The task is to find, among 12 crystals of space group Pmmn, one with a maximum zone-centre phonon frequency without LO shift of 486 cm⁻¹ within 20 cm⁻¹. The maximum zone-centre phonon frequency without LO shift is calculated with MACE-MPA-0 in MACE, candidate by candidate.

Earlier calculations give the following bulk modulus for the candidates:

| candidate | bulk modulus (GPa) |
|---|---|
| InPtSn | 83.57 |
| InAu2Sb | 74.81 |
| Zr2HfN3 | 259.86 |
| FePd3 | 165.02 |
| Cs3CuGe4 | 17.71 |
| HfNb3C4 | 314.37 |
| ZrNbC2 | 296.77 |
| HfVN2 | 231.91 |
| Ni3Si2Ge | 163.23 |
| VCu3 | 129.08 |
| MgCdO2 | 132.48 |
| HfNbN2 | 310.07 |

Earlier results for crystals of space group Pmmn show that those with a higher bulk modulus mostly have a higher maximum zone-centre phonon frequency without LO shift. This guides the choice.

InPtSn comes first and gives 154 cm⁻¹.

The result is below the target, so the next candidate has a higher bulk modulus. Zr2HfN3, at 259.86 GPa, gives 478 cm⁻¹.

That matches the target of 486 cm⁻¹, so this crystal is the one sought. The search ends after two runs.